## Searching among crystals that contain potassium for a target formation energy

This section seeks, among 11 crystals that contain potassium, one whose formation energy is -0.4970 eV/atom within 0.0800 eV/atom. Each candidate is calculated in turn with PBE in VASP.

Values of the volume per atom, known from earlier calculations, are collected below for all candidates.

| candidate | volume per atom (Å³) |
|---|---|
| KNaPdF4 (Fmm2) | 16.7 |
| K2NbAgS4 (Fddd) | 29.0 |
| K4Ni6AuSi2 (R-3m) | 19.8 |
| K5Sr2Bi3 (I4/mmm) | 45.1 |
| K2La2Sb2O (Imm2) | 31.0 |
| K3BrCl2 (P-3m1) | 29.9 |
| KZrTiBiO6 (Cm) | 17.5 |
| KBiS2 (R-3m) | 27.9 |
| K2PdAs2 (Cmcm) | 29.3 |
| K2NbSbO6 (P4/mmm) | 13.0 |
| KLiNb2O6 (R32) | 12.3 |

Among crystals that contain potassium, a larger volume per atom has mostly gone with a higher formation energy in earlier results, and the choice of candidates follows this.

Starting with KZrTiBiO6, the calculation gives -2.4936 eV/atom.

Next comes K5Sr2Bi3, chosen for its larger volume per atom of 45.1 Å³ because the last result was too low, and it yields -0.5488 eV/atom.

At -0.5488 eV/atom, the result for K5Sr2Bi3 meets the target. In all, two runs were needed.